To find a crystal with a density of 4.6 g/cm³ within 0.2 g/cm³ among 13 crystals that contain bismuth, candidates are calculated one after another with PBE in the unnamed plane-wave code. The table gives the known mean atomic mass of every candidate.

```json
[
  {"candidate": "BiS (P4mm)", "mean atomic mass (u)": 120.52},
  {"candidate": "Ti4Bi2Te (P6/mmm)", "mean atomic mass (u)": 105.29},
  {"candidate": "Cu4Bi2S (P-3m1)", "mean atomic mass (u)": 100.60},
  {"candidate": "Al3BiO (P6/mmm)", "mean atomic mass (u)": 61.19},
  {"candidate": "Bi3O (P4/mmm)", "mean atomic mass (u)": 160.73},
  {"candidate": "ReBi2 (Pnnm)", "mean atomic mass (u)": 201.39},
  {"candidate": "Pd2Bi2Te (R-3m)", "mean atomic mass (u)": 151.68},
  {"candidate": "Bi2F3 (R-3c)", "mean atomic mass (u)": 94.99},
  {"candidate": "CdBi3O (Pm-3m)", "mean atomic mass (u)": 151.07},
  {"candidate": "Bi2Se3 (I4/mmm)", "mean atomic mass (u)": 130.97},
  {"candidate": "Al3BiO3 (P6_3/m)", "mean atomic mass (u)": 48.27},
  {"candidate": "Na4Bi (Im-3m)", "mean atomic mass (u)": 60.19},
  {"candidate": "ZnBi3 (P6_3/mmc)", "mean atomic mass (u)": 173.08}
]
```

The choice is guided by earlier results for crystals that contain bismuth: in these, a higher mean atomic mass mostly comes with a higher density. ReBi2 comes first and gives 13.1 g/cm³. The value is too high, which points to a lower mean atomic mass. The next candidate, Na4Bi at 60.19 u, gives 2.5 g/cm³. The last two results, taken along a straight line, suggest a mean atomic mass of roughly 88.16 u. Among the candidates left, Bi2F3 with 94.99 u is the closest match and gives 7.8 g/cm³. From a linear estimate, the target should correspond to a mean atomic mass of about 73.98 u. Next is Al3BiO, whose mean atomic mass of 61.19 u is nearest to that, giving 4.5 g/cm³. This crystal is the one sought, which ends the search after four runs.